Which of 8 crystals that contain zirconium has a formation energy of -0.46 eV/atom, within 0.10 eV/atom? To answer this, the formation energy is calculated for one candidate at a time with LDA in GPAW. The following table lists the mean nearest-neighbour distance of each candidate, known from earlier calculations.

```
candidate           mean nearest-neighbour distance (Å)
ZrTiPb2O6 (P4mm)                                 2.0448
ZrS3 (P2_1/m)                                    2.3263
BaCaZr2O6 (P4/mmm)                               2.2011
ZrCl (zinc blende)                               2.4365
ZrReB4 (P-6m2)                                   1.9357
ZrSiGe2 (Pmm2)                                   2.5448
ZrTaC2 (P4/mmm)                                  2.2494
Zr2SiGeO8 (I-4)                                  1.7835
```

For crystals that contain zirconium, earlier results indicate that the formation energy is mostly higher where the mean nearest-neighbour distance is larger. This trend guides the choice.

The first candidate is ZrTiPb2O6, with a calculated formation energy of -2.70 eV/atom. Because the last result is too low, ZrCl is chosen next for its larger mean nearest-neighbour distance, 2.4365 Å. It yields -0.49 eV/atom. In total two runs were needed to find the crystal that was looked for.